For BP (zinc blende), which thickness of a film with (110) faces gives a band gap of 0.50 eV within 0.02 eV? Calculations with PBE in ABINIT decide. Given: calculations can be carried out at 6.4, 8, 9.6 and 11.3 Å and at no intermediate or further setting.

At 8 Å, the first run gives 0.56 eV. The result exceeds the target. To find the direction, a second run is made at 11.3 Å, giving 0.25 eV. The target lies between the results at 8 Å and 11.3 Å, so 9.6 Å, between them, is next. It gives 0.51 eV. This is within the tolerance, and the search ends.

Each run described above appears below, listed in the order it was made.

| thickness (Å) | band gap (eV) |
|---|---|
| 8 | 0.56 |
| 11.3 | 0.25 |
| 9.6 | 0.51 |